Setting the density of WSi2 (I4/mmm) by varying the pressure

To find out at which pressure the density of WSi2 (I4/mmm) equals 10.29 g/cm³ to within 0.06 g/cm³, a series of PBE calculations was run in the unnamed plane-wave code. Only the settings -2, -1, 0, 0.9, 2.1, 4.5, 9, 15, 22.5 and 30 GPa were available for the runs.

A first run was made at 0 GPa and gave 9.72 g/cm³. Physics gives a clear hint here: pressure raises the density. With the value too low, the next setting to try was 0.9 GPa, and it produced 9.76 g/cm³.

According to a straight line through the last two points, the target lies at about 12.83 GPa. The nearest setting that can be used is 15 GPa, which gives 10.32 g/cm³. That is within the tolerance, so this run concluded the search.